The task is to find the biaxial strain in its plane at which the mean nearest-neighbour distance of NbWSe2S2 (single layer) reaches 2.519 Å, within 0.002 Å. Calculations with revPBE in SIESTA answer it. Only 0, +1.5, +3 and +4.5 % can be used. Other settings are not available for runs.

The first run is at 0 %. It gives 2.499 Å. The value so far is too low. It is known that stretching a crystal usually moves its atoms apart. The next setting is therefore +1.5 %. It gives 2.509 Å. The last two runs suggest, on a straight line, a setting of about +3.0 %. The nearest available one is +3 %. At +3 %, the value is 2.519 Å. The result meets the target of 2.519 Å within the tolerance. The search stops after three runs.

The following table gathers every run from the text. Each appears in the order it was made.

| strain (%) | mean nearest-neighbour distance (Å) |
|---|---|
| 0 | 2.499 |
| 1.5 | 2.509 |
| 3 | 2.519 |